## Solving for share of In replaced by Al at a prescribed volume per atom of YSc4In3N8 (Pm)

We seek the share of In replaced by Al that brings the volume per atom of YSc4In3N8 (Pm) to 12.08 Å³, within 0.08 Å³, using PBEsol calculations in VASP 6.6.1. Given: calculations can be carried out at 0, 33.3, 66.7 and 100 % and at no intermediate or further setting.

Starting at 33.3 %: 11.61 Å³.

The value is too low. One run does not give the direction, so a second run follows at 0 %: 12.12 Å³. This is within the tolerance, and the search ends.